Finding the pressure that gives ScHO2 (Cmc2_1) a chosen lattice parameter c

The aim is a lattice parameter c of 4.0252 Å for ScHO2 (Cmc2_1), within 0.0009 Å, and the setting to vary is the pressure. Each run is a rev-vdW-DF2 calculation in VASP. The runs I have available cover 0, 2, 4 and 6 GPa and nothing in between.

I begin at 2 GPa, which gives 4.0308 Å. So far the result is too high, and I know that pressure usually shortens the lattice parameters. That points me to 4 GPa. It gives 4.0250 Å. That is within the tolerance, so I stop here.